## Thickness of a film with (110) faces needed to reach a target band gap in HgTe (zinc blende)

The task is to find the thickness of a film with (110) faces at which HgTe (zinc blende) has a band gap of 1.53 eV, to within 0.05 eV. The calculations use r2SCAN in the unnamed plane-wave code. Calculations are available only at the following settings: 4.6, 6.9, 9.2 and 11.5 Å.

The first run, at 11.5 Å, gives 0.62 eV. Run one used an extreme setting and fell short of the target. With only one direction left to try, 9.2 Å came next and gave 0.98 eV. The direction was right but the step too short. A run further on, at 4.6 Å, gives 1.55 eV. Since this lies within the tolerance, the search is finished.